We looked among 16 crystals of space group R3m for one whose density came to 5.818 g/cm³, within 0.300 g/cm³, calculating one candidate after another with PBE in VASP. Before the search, the mean atomic mass was on hand for all candidates:

| candidate | mean atomic mass (u) |
|---|---|
| Ga7As5P2 | 66.0 |
| AgPtRu3 | 121.2 |
| GaIn4Sb3As2 | 104.4 |
| BaHfO2 | 87.0 |
| MgGeSeS | 52.0 |
| V3CrO6 | 30.1 |
| Cu4SnAs10 | 74.8 |
| ZrHf2N2 | 95.2 |
| Hg5Te3Se2 | 154.4 |
| MgAl2O4 | 20.3 |
| Mn3CdTe4 | 98.5 |
| Al7As3P4 | 38.4 |
| Ga3InN4 | 47.5 |
| Al2GaIn2As5 | 72.8 |
| PbZrO3 | 69.3 |
| In2Pd | 112.0 |

The choice of candidates drew on a pattern seen earlier in crystals of space group R3m: where the mean atomic mass was higher, the density was mostly higher as well.

The calculation for MgGeSeS, the first candidate, gave 4.150 g/cm³.

The value was too low, pointing to a higher mean atomic mass. The next candidate, Al2GaIn2As5 with 72.8 u, gave 4.662 g/cm³.

A linear estimate from the last two results pointed to a mean atomic mass of roughly 119.8 u. The closest candidate left was AgPtRu3 (121.2 u), which gave 13.505 g/cm³.

Joining the last two results with a straight line suggested a mean atomic mass near 79.1 u. Cu4SnAs10, at 74.8 u, was the nearest remaining choice and gave 5.370 g/cm³.

The result fell short, so a crystal with a higher mean atomic mass came next. BaHfO2, at 87.0 u, gave 7.043 g/cm³.

Here the trail went cold. The wanted crystal, going by the results and the rule that had shaped the search, needed a mean atomic mass between 74.8 u and 87.0 u. Every candidate still waiting to be tried fell outside those bounds. Of all the crystals computed, Cu4SnAs10's value of 5.370 g/cm³ had been the closest.